**Selecting from crystals of four elements by their formation energy**

Here we search among 14 crystals of four elements for one with a formation energy of -2.814 eV/atom, within 0.100 eV/atom. Each candidate is calculated in turn with PBEsol in GPAW. For each candidate, the mean nearest-neighbour distance is available from previous calculations and is listed below.

```json
[
  {"candidate": "YInSi2O7", "structure": "C2", "mean nearest-neighbour distance (Å)": 1.742},
  {"candidate": "Na6LiAgS4", "structure": "C2/m", "mean nearest-neighbour distance (Å)": 2.548},
  {"candidate": "Mg3Sn2As2O2", "structure": "I4/mmm", "mean nearest-neighbour distance (Å)": 2.443},
  {"candidate": "TaCr2WP4", "structure": "Amm2", "mean nearest-neighbour distance (Å)": 2.364},
  {"candidate": "Cd2HgSe2S", "structure": "I-4m2", "mean nearest-neighbour distance (Å)": 2.586},
  {"candidate": "Ti3Nb2MoN6", "structure": "P4/mmm", "mean nearest-neighbour distance (Å)": 2.112},
  {"candidate": "ScMn2BiO6", "structure": "R3", "mean nearest-neighbour distance (Å)": 2.026},
  {"candidate": "TiRuCN", "structure": "R3m", "mean nearest-neighbour distance (Å)": 2.014},
  {"candidate": "HfTi2WO8", "structure": "Pmmm", "mean nearest-neighbour distance (Å)": 1.982},
  {"candidate": "AlGaInAs3", "structure": "Pc", "mean nearest-neighbour distance (Å)": 2.482},
  {"candidate": "Al5Ni2Cu2Ir", "structure": "Cm", "mean nearest-neighbour distance (Å)": 2.447},
  {"candidate": "TaVSiGe", "structure": "Pmm2", "mean nearest-neighbour distance (Å)": 2.568},
  {"candidate": "Cd4Te2SeS", "structure": "Pm", "mean nearest-neighbour distance (Å)": 2.620},
  {"candidate": "Cs2CuSbBr6", "structure": "P4/mmm", "mean nearest-neighbour distance (Å)": 2.867}
]
```

Within crystals of four elements, earlier results show the mean nearest-neighbour distances and formation energies mostly rising together, with a larger mean nearest-neighbour distance usually meaning a higher formation energy. This is what guides our choice.

1. Starting with Na6LiAgS4, we get -0.970 eV/atom.
2. The result is above the target, so we pick a crystal with a smaller mean nearest-neighbour distance. HfTi2WO8, at 1.982 Å, gives -2.815 eV/atom.

Its value matches the target of -2.814 eV/atom within the tolerance, so this is the crystal the search was meant to find.